Search over biaxial strain in the (0001) plane for a target mean nearest-neighbour distance of MnCO3 (R-3c)

At which biaxial strain in the (0001) plane does the mean nearest-neighbour distance of MnCO3 (R-3c) come to 1.472 Å, within 0.001 Å? Runs with PBE in VASP 6.6.1 were made to find out. The set of settings was fixed in advance at -3, -2, -1 and 0 %, so runs could be made at these values only.

A first run at 0 % gave 1.481 Å. Because stretching a crystal usually moves its atoms apart and the value so far was too high, the setting −2 % was tried next. It gave 1.475 Å. From the last two runs, a linear estimate pointed to about −3.0 %. At −3 %, the nearest setting available, the result was 1.472 Å. This was within the tolerance, and the search ended after three runs.